This section shows how to search a set of 9 crystals that contain aluminium for a band gap of 1.23 eV, within 0.10 eV. The band gap of each candidate is calculated in turn with LDA in GPAW. The geometry of each crystal was fixed in advance by a relaxation with PBE. For every candidate the mean atomic mass is already known, as listed in the following table.

| candidate | structure | mean atomic mass (u) |
|---|---|---|
| Al3Sb3As5P | P3m1 | 71.0 |
| ScAlGaBN4 | Aem2 | 26.1 |
| AlGa2In3N6 | Cm | 49.6 |
| KAlO2 | Fd-3m | 24.5 |
| Al5GaAs5P | Pm | 50.9 |
| Al7Co2Cu3Ru2 | P4mm | 50.0 |
| AlIn2BO6 | R32 | 36.3 |
| Al3CuAg3Pt | P4mm | 82.9 |
| LuAl6GaO12 | R3 | 29.9 |

Within crystals that contain aluminium, earlier results show that the band gap is mostly smaller when the mean atomic mass is higher. This observation guides the choice that follows.

The first candidate is LuAl6GaO12, with a calculated band gap of 4.41 eV. The result exceeds the target. Following the rule of thumb, we move to a higher mean atomic mass and calculate Al3Sb3As5P, whose mean atomic mass is 71.0 u. The result is 0.00 eV. Because this is too low, the next run is for Al5GaAs5P, a crystal with a lower mean atomic mass (50.9 u). It yields 1.23 eV. This crystal meets the target within the tolerance, which concludes the search.